## Screening crystals that contain tellurium by their density of states near the Fermi level

Here is our question. Which of 11 crystals that contain tellurium has a density of states near the Fermi level of 0.329 states/eV per atom, within 0.030 states/eV per atom? We calculate the density of states near the Fermi level for one candidate at a time, using LDA+SOC in GPAW 26.7.0. The structures used here were not relaxed with the same method. They were relaxed beforehand with r2SCAN+D3(BJ). Each candidate has a known mean atomic mass. The following table lists them.

```
candidate           mean atomic mass (u)
TaMoTe2S2 (P3m1)                    99.4
ScNbTe2Se2 (P-6m2)                  91.8
TaReTe2S2 (P3m1)                   114.4
NbRhTe2Se2 (Pm)                    101.5
TaTe2 (C2/m)                       145.4
In2Te3 (R-3m)                      122.5
TaNbTe2S2 (P3m1)                    98.9
NbAlTe2Se2 (P-6m2)                  88.8
PtTe2 (CdI2 type)                  150.1
NbInTe2Se2 (P-6m2)                 103.5
NbGaTe2Se2 (P-6m2)                  96.0
```

We can use earlier results for crystals that contain tellurium. In these, a higher mean atomic mass usually comes with a lower density of states near the Fermi level. So the mean atomic mass helps us choose. We start with NbAlTe2Se2. The calculation gives 1.084 states/eV per atom. The target is lower than this. We move to a crystal with a higher mean atomic mass. That is In2Te3, at 122.5 u. The result is 0.333 states/eV per atom. So this crystal matches the target of 0.329 states/eV per atom. We can stop the search now.